## Locating a target minimum direct gap among crystals that contain zirconium

Calculations with vdW-DF-cx in SIESTA are made for one candidate at a time, to find which of 9 crystals that contain zirconium has a minimum direct gap of 0.89 eV within 0.10 eV. The volume per atom of each candidate is known from earlier calculations and is listed below.

| candidate | structure | volume per atom (Å³) |
|---|---|---|
| ZrPtS4 | P2/m | 19.64 |
| ZrHfO4 | P-4m2 | 11.13 |
| ZrHfSe3S3 | Pm | 21.58 |
| PbZrO3 | cubic perovskite | 14.37 |
| ZrHfO4 | P2_1/m | 11.13 |
| ZrHfSe4 | P2_1/m | 22.91 |
| PbZrO3 | Pnma | 14.16 |
| ZrHfO4 | I4_1/a | 11.13 |
| ZrZn4Si2GeN8 | P1 | 11.48 |

It is known from earlier results for crystals that contain zirconium that the minimum direct gap is mostly smaller when the volume per atom is larger. The search is directed accordingly.

The first candidate is ZrZn4Si2GeN8, for which a minimum direct gap of 2.93 eV is obtained.

As the value is too high, ZrPtS4 is calculated next, its volume per atom being larger at 19.64 Å³. The result is 0.73 eV.

The value lies below the target. The next candidate, PbZrO3 (cubic perovskite), has a smaller volume per atom (14.37 Å³) and yields 2.40 eV.

The search ends without a match. The volume per atom of the wanted crystal is placed between 14.37 Å³ and 19.64 Å³ by the results so far and by the rule that guided the search. None of the candidates not yet tried lies in that range. Closest was ZrPtS4, at 0.73 eV.